An elastic constant C13 of 59.5 GPa, within 2.0 GPa, is looked for among 13 crystals of space group I-42m. Candidates are calculated singly with PBEsol in the unnamed plane-wave code.

Values of volume per atom, known for each candidate from previous calculations, are summarised in the following table.

\begin{tabular}{lr}
\hline
candidate & volume per atom (Å³) \\
\hline
GaCd2AgS4 & 22.792 \\
HfZnGa2N4 & 12.289 \\
Cu2HgGeTe4 & 27.965 \\
MgCu2GeTe4 & 27.848 \\
Zn2AlAgS4 & 19.942 \\
Mg2ZnHgTe4 & 32.157 \\
In4GeSb2Se & 31.965 \\
Zn2AlCuS4 & 18.630 \\
Cu3PS4 & 16.766 \\
In4SbAsP2 & 28.210 \\
Cs3NbO8 & 18.546 \\
Al4GeSb2Se & 26.376 \\
HfZnCu2S4 & 19.201 \\
\hline
\end{tabular}

The candidates were chosen with the help of a trend seen in earlier results for crystals of space group I-42m: where the volume per atom is larger, the elastic constant C13 is mostly lower.

For In4SbAsP2, the first candidate, an elastic constant C13 of 44.5 GPa is calculated.

With the result below the target, GaCd2AgS4 is calculated next, as its volume per atom of 22.792 Å³ is smaller. This yields 58.2 GPa.

The target of 59.5 GPa is met within the tolerance, so this crystal is the one that was looked for.